# Search over pressure for a prescribed lattice parameter c in Co7Ir3 (P3m1)

The aim is to find the pressure at which the lattice parameter c of Co7Ir3 (P3m1) equals 20.232 Å to within 0.010 Å. Calculations were performed with r2SCAN in VASP. Within this data set, the setting takes the values 0, 2.5, 5 and 10 GPa only.

At 0 GPa, the first calculation yields 20.381 Å. The value obtained so far is too high, and pressure usually shortens the lattice parameters. The search therefore moved to 5 GPa, where the result is 20.232 Å. The run at 5 GPa gives 20.232 Å, which meets the target of 20.232 Å. The search required two runs.